We search for the strain along [001] under uniaxial stress at which the mean nearest-neighbour distance of B2PN (P-4m2) equals 1.7371 Å within 0.0008 Å, using r2SCAN in GPAW 26.7.0. Runs can only be done at 0, +1.5, +3 and +4.5 %. Nothing in between is available.

At +4.5 %, the first calculation yields 1.7529 Å. We know that stretching a crystal usually moves its atoms apart. With the value so far too high, the next setting to try is +1.5 %. It gives 1.7421 Å. From a linear estimate through the last two points, the target lies near +0.1 %. The closest available setting, 0 %, yields 1.7374 Å. This meets the tolerance, which ends the search after three runs.